Strain along [001] under uniaxial stress as a control of the band gap in Ba2HfPbO6 (P4/mmm)

Using r2SCAN in VASP 6.6.1, we search for the strain along [001] under uniaxial stress at which Ba2HfPbO6 (P4/mmm) has a band gap of 0.91 eV, to within 0.03 eV. Calculations are available only at -2.4, -1.2, 0, +1.2 and +2.4 %.

We begin at +1.2 %, which gives 0.63 eV. This is below the target, and a single run does not show which way to move, so a second run is made at 0 %. It gives 0.77 eV. A straight line through the last two runs reaches the target at about -1.2 %. The nearest available setting, -1.2 %, gives 0.92 eV. With this, the search for 0.91 eV is complete after three runs.